### A search over crystals that contain hafnium for a chosen mean nearest-neighbour distance

Which of 13 crystals that contain hafnium has a mean nearest-neighbour distance of 2.583 Å, give or take 0.030 Å? To answer this, we calculate the mean nearest-neighbour distance of one candidate after another, using r2SCAN+D3(BJ) in the unnamed code.

The mean atomic mass of every candidate is known in advance and is given in the following table.

```
candidate          mean atomic mass (u)
Hf4Te7S (P3m1)                   136.60
HfN (rock salt)                   96.25
HfS2 (CdI2 type)                  80.87
Hf2TeS3 (P-3m1)                   96.79
Hf4Te5S3 (Cm)                    120.68
Li2HfF6 (P-31m)                   34.04
HfVN2 (P4/mmm)                    64.36
HfSiO4 (I4_1/amd)                 45.10
HfTe2 (CdI2 type)                144.56
HfV3N4 (Pm-3m)                    48.42
HfSe2 (CdI2 type)                112.14
Hf2Sn2SeS7 (P3m1)                 74.82
Hf3VN4 (Pm-3m)                    80.31
```

We can guide the search with a trend seen in earlier results for crystals that contain hafnium: where the mean atomic mass is higher, the mean nearest-neighbour distance is mostly larger as well.

1. The calculation for Hf3VN4, our first candidate, yields 2.230 Å.
2. The result lies below the target. Following the rule of thumb, we pick a crystal whose mean atomic mass is higher, namely HfSe2 (112.14 u), and obtain 2.667 Å.
3. A straight line through the last two results puts the target at a mean atomic mass of about 106.02 u. Of the candidates left, Hf2TeS3 is closest, at 96.79 u. It gives 2.599 Å.

This matches the target of 2.583 Å, so the search stops after three runs.